The question here is which biaxial strain in the (0001) plane brings the volume per atom of Mo2Te3Se (P3m1) to 22.925 Å³ within 0.040 Å³. It is answered with CHGNet 0.3.0+D3(BJ) calculations in the chgnet package. At settings other than -1.5, -0.75, 0, +0.75 and +1.5 %, no runs could be done.

At 0 %, the first calculation gives 23.152 Å³.

Up to this point the value was too high. It is known that stretching a crystal usually gives it more volume, so the search moved to −1.5 % and obtained 22.701 Å³.

The last two runs give a linear estimate of about −0.75 %. The nearest setting to this is −0.75 %, where the result is 22.947 Å³.

This is within the tolerance, so the search ended after three runs.